Search for a given surface energy among films with (111) faces

Which of 15 films with (111) faces has a surface energy of 0.91 J/m², within a tolerance of 0.08 J/m²? To answer this, the surface energy is computed for each candidate in turn with PET-OMat-S in UPET.

The table below lists the mean nearest-neighbour distance of every candidate, taken from earlier calculations.

| candidate | crystal structure | film | mean nearest-neighbour distance (Å) |
|---|---|---|---|
| Ba(111) | fcc | 14.3 Å | 4.45 |
| Ga2Au(111) | antifluorite | 14.3 Å | 2.67 |
| Co(111) | fcc | 18.0 Å | 2.46 |
| Ag(111) | fcc | 7.2 Å | 2.92 |
| AgSn2(111) | fluorite | 7.9 Å | 2.90 |
| MnNi3(111) | Cu3Au type | 6.1 Å | 2.49 |
| Mn8N(111) | Fm-3m | 8.2 Å | 2.03 |
| Ti3Ag(111) | Cu3Au type | 4.7 Å | 2.76 |
| Al3Co(111) | Cu3Au type | 13.0 Å | 2.58 |
| MnPt3(111) | Cu3Au type | 9.1 Å | 2.73 |
| PdPt3(111) | Cu3Au type | 11.4 Å | 2.78 |
| Ir2P(111) | antifluorite | 19.4 Å | 2.41 |
| LaB6(111) | Pm-3m | 7.2 Å | 1.83 |
| Na2Te(111) | antifluorite | 8.4 Å | 3.13 |
| La3In(111) | Cu3Au type | 5.9 Å | 3.36 |

Among films with (111) faces, previous calculations indicate that a larger mean nearest-neighbour distance generally accompanies a lower surface energy. The search is directed accordingly.

The initial candidate, Co(111), gives a value of 2.06 J/m².

As the result is too high, La3In(111) is chosen next, its mean nearest-neighbour distance of 3.36 Å being larger. It produces 0.62 J/m².

A linear estimate from the last two results puts the target near a mean nearest-neighbour distance of 3.18 Å. Of the candidates still available, Na2Te(111), at 3.13 Å, is closest, and its calculation yields 0.17 J/m².

The calculation for Na2Te(111) departs from the target rather than approaching it. This indicates that other factors besides the mean nearest-neighbour distance play a part. The search goes on. As the result is too low, Al3Co(111) is chosen next, its mean nearest-neighbour distance of 2.58 Å being smaller. It produces 0.86 J/m².

This crystal is therefore the one sought, and the search concludes.